This search looks for the pressure that brings the volume per atom of NbN (rock salt) to 10.41 Å³ within 0.01 Å³, using Quantum ESPRESSO 7.5 with PBEsol. Only the following settings are available for runs: 0, 1.5, 3 and 4.5 GPa.

To begin, we calculate at 4.5 GPa. The result is 10.36 Å³.

The current result is too low. It is known that pressure lowers the volume per atom, so the search continues with 3 GPa. This gives 10.40 Å³.

The result falls within the tolerance, which completes the search.